Search over the biaxial strain in the (001) plane for SrCaCu2O4 (P4/mmm), target volume per atom 12.725 Å³, tolerance 0.020 Å³. Method MACE-MPA-0, program MACE 0.3.16. The calculations can be done at -0.5, 0, +0.5 and +1 % and at no other settings.

The first calculation, at +1 %, yields 13.044 Å³. So far the value is too high. The next run uses +0.5 %, chosen because stretching a crystal usually gives it more volume. It gives 12.940 Å³. Straight-line estimate: -0.53 %. Next run at the nearest available setting, -0.5 %. Result 12.737 Å³. That meets the target 12.725 Å³ within tolerance. Search stopped after three runs.

All runs described above are listed below in the order they were made.

| strain (%) | volume per atom (Å³) |
|---|---|
| 1 | 13.044 |
| 0.5 | 12.940 |
| -0.5 | 12.737 |